**The hunt for a set basal-plane lattice thermal conductivity at 300 K among crystals that contain calcium**

The search here runs through 12 crystals that contain calcium, looking for a basal-plane lattice thermal conductivity at 300 K of 12.30 W/(m K) within 0.40 W/(m K). Each candidate is calculated in turn with PET-OMat-S, using UPET 0.3.1. Already on hand for all candidates is the mean atomic mass, given below.

```
candidate,structure,mean atomic mass (u)
CaCN2,R-3m,20.0
CaMg2As2,P-3m1,47.7
CaZn2P2,P-3m1,46.6
CaMg2AsP,P3m1,38.9
CaBe2P2,P-3m1,24.0
CaCdC2O6,R-3,27.3
CaSiO3,R-3c,23.2
Ca2PI,R-3m,59.5
BaCa2As2,P-3m1,73.5
CaCd2P2,P-3m1,65.4
CaCO3,R-3c,20.0
CaSb2O6,P-31m,42.2
```

Previous results offer a hint for crystals that contain calcium: where the mean atomic mass is higher, the basal-plane lattice thermal conductivity at 300 K is mostly lower.

The first candidate is CaZn2P2, and its basal-plane lattice thermal conductivity at 300 K comes out as 5.37 W/(m K). Below the target, then. Next in line is CaCdC2O6, chosen for its lower mean atomic mass of 27.3 u, and it gives 3.25 W/(m K). With CaCdC2O6, the value drifts away from the target despite the rule of thumb. So mean atomic mass is only part of the picture, and the search carries on. Since the value is below the target, CaCN2 follows, its mean atomic mass of 20.0 u being lower. It returns 12.41 W/(m K). That matches the target of 12.30 W/(m K), so this crystal is the one sought.